Calculations with SevenNet-l3i5+D3(BJ) in SevenNet 0.13.0 were used to determine the pressure at which the density of Zr2SiGeO8 (Pmm2) reaches 5.435 g/cm³, within 0.004 g/cm³. No settings other than 0, 0.5, 1 and 2 GPa were considered in the calculations.

The first run, at 0 GPa, gives 5.400 g/cm³. The next run used 0.5 GPa, which gave 5.426 g/cm³. This setting was chosen on the side indicated by physics, since pressure raises the density and the preceding value was too low.

The last step was in the right direction but insufficient, so the search is continued at 1 GPa, where 5.448 g/cm³ is obtained. No setting met the tolerance. The target 5.435 g/cm³ lies between the results for the neighbouring settings 0.5 GPa and 1 GPa, but neither result falls within the tolerance. The closest result, 5.426 g/cm³, was obtained with 0.5 GPa. A linear interpolation between the two results reaches the target at about 0.70 GPa.